Volume per atom of SrZrAl2O6 (R32) as a function of pressure

Target: volume per atom of SrZrAl2O6 (R32) equal to 9.772 Å³ (tolerance 0.040 Å³). Varied: pressure. Method: MACE-MPA-0, MACE. The permitted settings are 0, 4, 8, 12 and 16 GPa. No other values can be requested.

At 0 GPa, the first calculation yields 10.531 Å³. The current value is too high. Since pressure lowers the volume per atom, the next setting is 4 GPa, which gives 10.300 Å³.

The last two runs, joined by a straight line, give an estimate of 13.1 GPa. At 12 GPa, the nearest setting available, the result is 9.915 Å³. A linear estimate based on the last two runs gives 15.0 GPa. The closest available setting is 16 GPa. It yields 9.749 Å³. That lies within the tolerance, so no further runs are made.